Adjustment of strain along [0001] under uniaxial stress to reach a prescribed volume per atom for SiSn3 (P3m1)

The strain along [0001] under uniaxial stress at which the volume per atom of SiSn3 (P3m1) reaches 32.007 Å³ within 0.020 Å³ is sought. It is determined by PBE calculations with CP2K 2026.2. Only -2.25, -1.5, -0.75 and 0 % are supported as settings for new runs.

The first run, at −0.75 %, gives 32.313 Å³. It is known that stretching a crystal usually gives it more volume. With the current value too high, −1.5 % was therefore chosen next, and 32.154 Å³ was obtained. A linear estimate from the last two runs puts the target near −2.19 %. At −2.25 %, the closest setting available, 31.998 Å³ is obtained. Since the target is reached within the tolerance, the search is complete.